Which of 14 crystals of space group Cm that contain nitrogen had a band gap of 2.07 eV, within 0.09 eV? We calculated one candidate after another with LDA in Quantum ESPRESSO. The structures had been relaxed beforehand with r2SCAN. The table gives the mean atomic mass of each candidate, known in advance.

```
candidate      mean atomic mass (u)
Zr3NbMo2N6                     53.5
Al3Ga2InN6                     34.9
AlGa2N3                        34.7
AlGaPN                         35.4
AlBN2                          16.5
Sc3AlGaN5                      30.2
Al3InN4                        31.5
ScAlN2                         25.0
CaMgMo2N6                      34.0
Al3GaIn2As3N3                  53.9
AlIn3B2N6                      39.8
ScInN2                         46.9
Sc3AlInN5                      34.7
In6Sb2As2PN                    93.9
```

In earlier results for crystals of space group Cm that contain nitrogen, the band gap was mostly smaller when the mean atomic mass was higher. The candidates were chosen with this in mind.

The band gap of AlGa2N3, the first candidate, was 2.58 eV. This was too high, so the next candidate had a higher mean atomic mass: ScInN2, at 46.9 u. It gave 0.84 eV. Following a straight line through the last two points to a mean atomic mass of about 38.3 u, we chose AlIn3B2N6 (39.8 u). The result was 0.77 eV. Contrary to the rule of thumb, AlIn3B2N6 took the result further from the target. The mean atomic mass alone did not decide the outcome, and we continued. Since the result was too low, we chose Al3Ga2InN6, with a lower mean atomic mass of 34.9 u. It gave 2.07 eV. This was the crystal being looked for, and the search ended there.